## Biaxial strain in the (0001) plane that gives MoSe2 (R3m) the wanted refractive index

For MoSe2 (R3m), the refractive index depends on the biaxial strain in the (0001) plane. This search finds the biaxial strain in the (0001) plane that gives a refractive index of 3.81, within 0.01. The calculations are done with PBE+D3(BJ) in VASP 6.6.1. Runs are possible only at the following settings: -1, 0, +1 and +2 %.

The starting setting is +1 %. The calculated value there is 3.86. Since the value is too high, the setting has to change. Which way to change it is unknown after one run. The run at −1 % gives 3.81. This value lies within the tolerance. The search is complete after two runs.